Searching crystals of space group R3m for a target shear modulus

We search 12 crystals of space group R3m for one with a shear modulus of 23 GPa, within 2 GPa, and calculate each candidate in turn with SevenNet-l3i5 in SevenNet. Previous calculations supply the mean nearest-neighbour distance for all candidates. We list them here.

```
candidate    mean nearest-neighbour distance (Å)
TiSi4C5                                   1.9111
TiBiO3                                    2.0165
KGdSeO                                    2.7008
TiVSiC                                    2.1861
ZrNb2Co7Mo3                               2.4941
AlGa4AsP4                                 2.3869
Si3GeSn2C4                                2.0130
ZnHgTeSe                                  2.5944
KNaNb2O6                                  2.0639
Ta3Nb3Fe7                                 2.5710
Hg7SeS6                                   2.6080
GaIn3Sb2As2                               2.6894
```

Among crystals of space group R3m, a larger mean nearest-neighbour distance mostly goes with a lower shear modulus, according to earlier results. This guides which candidate we try. We start with TiVSiC, which gives 67 GPa. Since the value is too high, we try KGdSeO, which has a larger mean nearest-neighbour distance (2.7008 Å). It gives 23 GPa. The search ends with KGdSeO, which gives 23 GPa.